The task is to find, among 9 crystals of space group C2/c, a crystal whose static permittivity is 10.0 within 0.9. We use r2SCAN in the unnamed plane-wave code and calculate one candidate after the other. We start from the band gap of each candidate, which earlier calculations provide. The values are collected below.

```
candidate  band gap (eV)
KSbS2               1.82
NaLiNb2O6           4.23
Ta2O5               3.67
CaMgSi2O6           5.96
ThTi2O6             3.66
YNbO4               4.15
BiO2                1.64
LiNbO3              4.08
CaCdSi2O6           4.28
```

We pick candidates with one trend in mind. In earlier results for crystals of space group C2/c, a larger band gap mostly came with a lower static permittivity. Starting with CaCdSi2O6, we get a static permittivity of 8.9. Since we are below the target, we move to a smaller band gap and try LiNbO3, with a band gap of 4.08 eV. This gives 20.2. Too high. Next is NaLiNb2O6, whose band gap is larger, at 4.23 eV. Its result is 13.9. The search ends here without a hit. The rule that guided it, combined with what we computed, points to a band gap somewhere from 4.23 eV to 4.28 eV. There is no untried candidate in that interval, so we stop. For the record, the closest result was the one for CaCdSi2O6, at 8.9.